This search covers 13 crystals of space group R-3m that contain nitrogen. We seek a density of 9.80 g/cm³ within 0.30 g/cm³. Each candidate is calculated in turn with r2SCAN in VASP. The known mean atomic masses of the candidates are as follows.

| candidate | mean atomic mass (u) |
|---|---|
| Zr2Hf2C3N | 74 |
| Hf4CN3 | 96 |
| Zr3N2 | 60 |
| LiNbN2 | 32 |
| TiNbN2 | 42 |
| SrHfN2 | 74 |
| RuWN2 | 78 |
| Li4BrN | 20 |
| MgHfN2 | 58 |
| ZrTiN2 | 42 |
| Pb2NCl | 116 |
| CaHfN2 | 62 |
| ScGaN2 | 36 |

This trend holds for crystals of space group R-3m that contain nitrogen in earlier results: a higher mean atomic mass mostly means a higher density. It guides the next choice.

First, MgHfN2: the density is 8.62 g/cm³. Since the value is too low, we try Zr2Hf2C3N. Its mean atomic mass of 74 u is higher. The result is 9.74 g/cm³. It meets the target within the tolerance. The search ends after two runs.